### Screening crystals of space group R3 for a crystal with a given volume per atom

We search among 15 crystals of space group R3 for a crystal with a volume per atom of 10.9 Å³, within 0.6 Å³. We calculate the volume per atom for one candidate at a time with r2SCAN+D3(BJ) in the unnamed plane-wave code.

The following table gives the known mean atomic mass of each candidate.

```
candidate     mean atomic mass (u)
Sc2GaInO6                       37
Ti2AlCuO6                       28
Cu6Hg3As4S12                    67
Zr3Te5Se                       110
Pt3Te4Se2                      139
Pt3Te5Se                       145
GaIn3O6                         51
YV3O6                           34
Ti3Te5Se                        96
Al3GaIn4S12                     50
CaMgSn2O6                       40
AlGa4InP6                       51
Cd2AsPSe6                       80
YIn3O6                          53
Nb3SeS5                         58
```

Earlier results for crystals of space group R3 show that those with a higher mean atomic mass mostly have a larger volume per atom, and this guides the choice of candidates.

The search begins with CaMgSn2O6, which yields 12.1 Å³.

Since the result is too high, the next candidate has a lower mean atomic mass. YV3O6 (34 u) gives 10.7 Å³.

This crystal is therefore the one we look for, and the search ends.